This search concerns Sc2GaN3 (P-3m1). We want its strain normal to the plane to come to -0.21 %, within 0.05 %, by choosing the biaxial strain in the (0001) plane. Each setting is calculated with PET-OMAD-S in UPET. The calculations can be done only at -1, -0.5, +0.5 and +1 %.

The first run is at -0.5 %. It gives 0.26 %. The last result was too high. The next step follows from the fact that a crystal that is stretched in a plane usually gets thinner across it. We therefore try +0.5 %. The run gives -0.24 %.

This result matches -0.21 % within the tolerance. So the search is complete. To hit exactly -0.21 %, the setting would be about +0.440 %. This follows from interpolation between the runs.